The aim is to find the biaxial strain in the (0001) plane at which the minimum direct gap of BN (P6_3/mmc) reaches 4.90 eV, to within 0.01 eV. This is determined from calculations with HSE06@PBE in GPAW 26.7.0. The geometries come from an earlier relaxation with r2SCAN+rVV10. Results can only be obtained for -0.5, 0, +0.5 and +1 %.

The initial calculation, at 0 %, returns 4.86 eV. This lies below the target. To establish the direction, a second run is carried out at +0.5 %, which gives 4.81 eV.

The last two runs, joined by a straight line, reach the target at approximately -0.40 %. The next run is therefore at -0.5 %, which gives 4.90 eV. This lies within the tolerance, so the search ends here.

Below is the full set of runs, listed in the order performed.

```
strain (%)  minimum direct gap (eV)
0                              4.86
0.5                            4.81
-0.5                           4.90
```